I wanted to find, among 12 crystals that contain magnesium, one with an effective hole mass of 0.59 mₑ give or take 0.03 mₑ. Each candidate was calculated in turn with r2SCAN in VASP. The table below lists the minimum direct gap of every candidate, as known from earlier calculations.

```
candidate,minimum direct gap (eV)
Mg3Zn2CdS6 (Pm),2.735
MgGeN2 (Pna2_1),3.325
Mg4Hg2Te4SeS (C2),1.367
MgSc2S4 (spinel),1.996
MgSnPbSe3 (P3m1),0.572
Mg7SeS6 (Imm2),3.621
MgCdHg2S4 (Pmm2),1.048
MgCdHg2Se4 (Pmm2),0.575
MgZn7O8 (Cm),1.531
MgPb4Se2S3 (Cm),1.362
Mg2TiO4 (I-42d),4.920
Mg3SeS2 (R3),3.803
```

In earlier results for crystals that contain magnesium, the ones with a larger minimum direct gap mostly had a larger effective hole mass, which is what I used here. For Mg4Hg2Te4SeS, my first candidate, the effective hole mass is 0.36 mₑ. That is too low. The next candidate has a larger minimum direct gap. It is MgSc2S4, at 1.996 eV, and it gives 0.59 mₑ. This is the one, and the search ends here.